The question is which of 11 crystals of space group Amm2 has a bulk modulus of 162 GPa, within 10 GPa. The bulk modulus is calculated with PET-OMAD-S in UPET, one candidate at a time.

The following table collects the mean nearest-neighbour distance of each candidate from earlier calculations.

| candidate | mean nearest-neighbour distance (Å) |
|---|---|
| Ca2GaGe | 2.84 |
| Mg4Te2SeS | 2.58 |
| Ta2Si3Ge | 2.69 |
| Mo6BC3 | 2.25 |
| Mg3ZnTeSe2S | 2.52 |
| TiTaNbN3 | 2.17 |
| Cd7HgTe2Se6 | 2.66 |
| La2CdPb | 3.16 |
| TaCuSe3 | 2.46 |
| Ta2NbCN2 | 2.10 |
| Y2Al2SiGe | 2.74 |

The choice is guided by earlier results for crystals of space group Amm2: in these, a larger mean nearest-neighbour distance mostly comes with a lower bulk modulus. First, Mo6BC3 is calculated, giving a bulk modulus of 317 GPa. Since the result exceeds the target, the next choice is Ta2Si3Ge, whose mean nearest-neighbour distance of 2.69 Å is larger. It yields 168 GPa. This is the crystal sought, and the search ends.